Target: a volume per atom of 20.29 Å³ for Al2SbP (P4/mmm), within 0.07 Å³. Variable: pressure. Method: PBE in GPAW 26.7.0. Only the following settings are available: 0, 1.5, 3 and 6 GPa.

The search begins at 3 GPa, with a result of 19.59 Å³.
Because pressure lowers the volume per atom and the current value is too low, the next setting to try is 0 GPa. This yields 20.33 Å³.
The result is close enough to the target 20.29 Å³. No further run is needed.